Using PBEsol in VASP, I calculate the density of one candidate at a time until one of 11 crystals of two elements reaches 8.670 g/cm³, within 0.300 g/cm³. The following list shows the mean atomic mass of all candidates, which is available before the search begins.

| candidate | mean atomic mass (u) |
|---|---|
| CoMo2 (fluorite) | 83.61 |
| Li3Si (Cu3Au type) | 12.23 |
| FeNi3 (I4/mmm) | 57.98 |
| Cu3Ge (P-6m2) | 65.82 |
| ScZn3 (P6_3/mmc) | 60.27 |
| Li3Pd (I4/mmm) | 31.81 |
| AlMo3 (Fm-3m) | 78.71 |
| SiPb3 (R3m) | 162.42 |
| InCu5 (R32) | 72.09 |
| CuAg3 (P6_3/mmc) | 96.79 |
| Cu3Bi2 (P-3m1) | 121.72 |

Earlier results on crystals of two elements link a higher mean atomic mass to a higher density in most cases, and I rely on that when picking candidates.

1. I start with InCu5, whose density comes out as 9.288 g/cm³.
2. The result lies above the target. Next I take Cu3Ge, with a lower mean atomic mass of 65.82 u, and obtain 8.560 g/cm³.

I have found a match: Cu3Ge gives 8.560 g/cm³, which meets the target. This took two runs.